**Which of the tantalum-doped crystals has the wanted substitution energy**

Using r2SCAN+SOC in the unnamed code, we calculate the substitution energy of 11 tantalum-doped crystals one by one until we find a substitution energy of 2.059 eV within 0.080 eV.

Previous calculations have already given the change in volume per atom of all candidates, summarised below.

```
candidate	crystal structure	defect	change in volume (%)
Sc	fcc	Ta-doped, cell of 27 atoms	-1.799
NbCu3S4	P-43m	Ta-doped, cell of 32 atoms	0.132
SnO2	Pa-3	Ta-doped, cell of 24 atoms	1.314
Zr2NbC2N	P-3m1	Ta-doped, cell of 24 atoms	-0.176
Zr6In2Co	P-62m	Ta-doped, cell of 27 atoms	-1.089
VB2	P6/mmm	Ta-doped, cell of 24 atoms	2.599
Nb3In	Pm-3n	Ta-doped, cell of 32 atoms	0.035
NbIr	P4/mmm	Ta-doped, cell of 32 atoms	0.020
LuH2	fluorite	Ta-doped, cell of 24 atoms	-4.601
TiCr2	cubic Laves	Ta-doped, cell of 24 atoms	0.364
LiZrAlPd	F-43m	Ta-doped, cell of 32 atoms	-0.741
```

Among tantalum-doped crystals, a larger change in volume per atom has so far mostly gone with a lower substitution energy. This guides the choice of the next candidate. We start with Ta-doped VB2 and obtain 0.501 eV. With the value too low, the next choice is Ta-doped TiCr2, which has a smaller change in volume per atom of 0.364 % and gives -0.274 eV. Here the trend breaks down: Ta-doped TiCr2 ends up further from the target. We keep in mind that the change in volume per atom is only a rough guide and continue. As the value falls short of the target, the next candidate is chosen with a smaller change in volume per atom. This is Ta-doped Sc (-1.799 %), which yields 0.396 eV. The result is below target, so Ta-doped LuH2, with a smaller change in volume per atom of -4.601 %, is next. It gives 2.088 eV. We have found the crystal we were looking for, after four runs.